This search looks among 10 films that contain sulfur for one whose surface energy is 0.480 J/m² within 0.040 J/m², calculating candidates one by one with r2SCAN in GPAW.

For each candidate, the mean nearest-neighbour distance has already been calculated, and these values are collected in the following table.

| candidate | crystal structure | film | mean nearest-neighbour distance (Å) |
|---|---|---|---|
| ZrSiS(100) | P4/nmm | 7.0 Å | 2.52 |
| CdPbSeS(11-20) | P3m1 | 8.1 Å | 2.62 |
| ZnGa2S4(101) | I-42m | 9.3 Å | 2.23 |
| MgS(001) | rock salt | 10.4 Å | 2.56 |
| Ga2GeS(110) | I-42d | 7.9 Å | 2.40 |
| Cd2HgTeS2(11-20) | P3m1 | 4.3 Å | 2.52 |
| BaS(001) | rock salt | 19.3 Å | 3.18 |
| Li2S(110) | antifluorite | 10.1 Å | 2.42 |
| NbS(11-20) | WC type | 9.8 Å | 2.50 |
| Na2S(111) | antifluorite | 11.3 Å | 2.81 |

Earlier results for films that contain sulfur show that those with a larger mean nearest-neighbour distance mostly have a lower surface energy, and this guided the choice of candidates.

We begin with ZnGa2S4(101), which gives 0.646 J/m².

With the result too high, the search moves to Li2S(110), whose mean nearest-neighbour distance of 2.42 Å is larger, and obtains 0.586 J/m².

A linear estimate from the last two results places the target near a mean nearest-neighbour distance of 2.76 Å, so we take Na2S(111), the closest remaining candidate at 2.81 Å, which yields 0.299 J/m².

The straight line through the last two points reaches the target at a mean nearest-neighbour distance near 2.56 Å, and MgS(001), whose mean nearest-neighbour distance of 2.56 Å is closest among those left, yields 0.489 J/m².

Its value matches the target of 0.480 J/m² within the tolerance, so this crystal is the one the search was looking for.